The volume per atom of Ta2O5 (C2/m) depends on the strain along [100] under uniaxial stress. Target: 17.73 Å³, tolerance 0.04 Å³. Each run is a PBEsol calculation in VASP 6.6.1. We can run at -2.4, -1.2, 0, +1.2 and +2.4 % and at no other setting.

Run 1 at -2.4 % gives 17.51 Å³.

The value so far is too low. Since stretching a crystal usually gives it more volume, the next setting is -1.2 %. It gives 17.72 Å³.

The result is close enough to 17.73 Å³. The search ends here, after two runs.